This section seeks the thickness of a film with (10-10) faces at which ZnS (P6_3mc) attains an electron affinity of 3.45 eV, to within 0.01 eV, using HSEsol as implemented in the unnamed code. Before these calculations were carried out, the crystal structures had been relaxed with a different method, PBE. Calculations are available only at 6.7, 10, 13.3 and 16.7 Å, so the answer can be given only in terms of these settings.

The first run, at 10 Å, gives 3.60 eV.
Since the result is too high and the direction of change is not yet known, a second run is carried out at 16.7 Å, which yields 3.68 eV.
This moved the value away from the target, and the search therefore turns to the other side, at 6.7 Å, which yields 3.45 eV.
This lies within the tolerance of the target, and the search therefore ends here.